## What pressure gives In2Te3 (R-3m) the mean nearest-neighbour distance we are after

We set out to find which pressure gives In2Te3 (R-3m) a mean nearest-neighbour distance of 2.980 Å, within 0.002 Å, by calculating with rVV10 in the unnamed plane-wave code. Only certain settings are open to the calculations here, namely 0, 0.5, 1 and 2 GPa.

At 0 GPa, the starting point, the result is 3.011 Å.
At this point the value is too high. It is well established that pressure usually brings the atoms closer together, so 1 GPa is the sensible next step. It gives 2.995 Å.
A straight line through the last two runs reaches the target at about 1.94 GPa. The nearest available setting is 2 GPa, which gives 2.981 Å.
Close enough to the target of 2.980 Å, that result ends the search.

Below, the runs are listed one by one, in the same order as they were performed.

<table>
<tr><th>pressure (GPa)</th><th>mean nearest-neighbour distance (Å)</th></tr>
<tr><td>0</td><td>3.011</td></tr>
<tr><td>1</td><td>2.995</td></tr>
<tr><td>2</td><td>2.981</td></tr>
</table>